For 14 crystals of space group P3m1, the question is which one has a maximum zone-centre phonon frequency without LO shift of 368.5 cm⁻¹ within 30.0 cm⁻¹. Runs use PET-OMAD-S with UPET, one crystal at a time.

For each candidate, the mean nearest-neighbour distance is known from earlier calculations:

\begin{tabular}{lr}
\hline
candidate & mean nearest-neighbour distance (Å) \\
\hline
HfSi3C4 & 1.93 \\
AuBiSe2 & 2.68 \\
Al2GaPN2 & 1.99 \\
Mg6Te2SeS3 & 2.52 \\
NbWC & 2.14 \\
Al2InB3N6 & 1.67 \\
Ge11Sn & 2.48 \\
ScAl3Ga2N6 & 1.92 \\
Ga3InSb2N6 & 2.04 \\
Mg3Pb3SeS5 & 2.74 \\
Al2Ga3BN6 & 1.83 \\
TlAu3IN & 2.37 \\
MgPbAs2 & 2.63 \\
GaIn4As3N8 & 2.05 \\
\hline
\end{tabular}

Among crystals of space group P3m1, a larger mean nearest-neighbour distance has mostly gone with a lower maximum zone-centre phonon frequency without LO shift in earlier results. The choice of the next candidate relies on this, within crystals of space group P3m1 only.

First candidate: Ga3InSb2N6, giving 686.1 cm⁻¹.

Above target, so a larger mean nearest-neighbour distance is needed. TlAu3IN, at 2.37 Å, gives 500.1 cm⁻¹.

The last two results, joined by a straight line, point to a mean nearest-neighbour distance of about 2.60 Å. Of the remaining crystals, MgPbAs2 (2.63 Å) is nearest, with 312.4 cm⁻¹.

A straight line through the last two results puts the target at a mean nearest-neighbour distance of about 2.55 Å. Mg6Te2SeS3 comes nearest among those left (2.52 Å) and gives 369.7 cm⁻¹.

This crystal is the one that was looked for. No further candidates are checked.